# Search among point defects in crystals that contain oxygen for a given change in volume per atom

This search covers 10 point defects in crystals that contain oxygen, and the aim is a change in volume per atom of 3.8 % within 0.2 %. Candidates are calculated one by one with PBEsol in the unnamed plane-wave code. From earlier calculations, the distances to the site's neighbours of the candidates are as follows.

```
candidate	crystal structure	defect	mean distance to neighbours (Å)
Ta2O5	Cmmm	12.5% Bi	2.070
AlGa3O6	Cm	Sn-doped, cell of 30 atoms	2.019
CaTiO3	Pnma	12.5% Ta	1.973
BaO	NiAs type	6.25% Br	3.037
TiFeO3	R-3	Ru-doped, cell of 40 atoms	2.057
Mg3Zn2O5	R-3m	20% F	2.390
SrTiO3	I4/mcm	Si-doped, cell of 40 atoms	2.336
KNbO3	P4mm	Hf-doped, cell of 30 atoms	2.075
Gd2SeO2	P-3m1	25% F	2.343
Ti2O	CdI2 type	S-doped, cell of 27 atoms	2.248
```

The choice draws on earlier results for point defects in crystals that contain oxygen: those with a larger distance to the site's neighbours mostly show a larger change in volume per atom. A first calculation, for Hf-doped KNbO3, yields a change in volume per atom of 1.2 %. With the result too low, S-doped Ti2O is chosen for its larger distance to the site's neighbours of 2.248 Å. It yields 3.7 %. The target of 3.8 % is met by S-doped Ti2O, at 3.7 %, after two runs.